Among 12 crystals of space group Cm, we search for one with a mean nearest-neighbour distance of 2.8144 Å within 0.0300 Å. Candidates are computed one by one using PBE in CP2K.

The mean atomic mass of each candidate is already known and listed below.

| candidate | mean atomic mass (u) |
|---|---|
| Al3In3Sb2As2P2 | 73 |
| TaNb2AsP2 | 84 |
| LuAlGaInO6 | 48 |
| Cd5Te2Se2S | 101 |
| TiWSnTe6 | 124 |
| BaSr3Pb4 | 154 |
| Al2GaIn3As3P3 | 65 |
| IrTeSe | 133 |
| GeSnSb2Te3Se2 | 108 |
| HfSi3SnC3 | 52 |
| AlIn3O6 | 47 |
| Si5Ge3Sn4 | 69 |

For crystals of space group Cm, earlier results show that a higher mean atomic mass mostly goes with a larger mean nearest-neighbour distance. This trend guides the choice of the next candidate.

We begin with Al3In3Sb2As2P2, obtaining 2.5290 Å. Next is Cd5Te2Se2S, whose mean atomic mass of 101 u is higher. Its result is 2.6825 Å. From a straight line through the two latest points, the target lies near a mean atomic mass of 125 u. We calculate TiWSnTe6, at 124 u, and obtain 2.8010 Å. The result matches the target of 2.8144 Å, so this crystal is the one sought.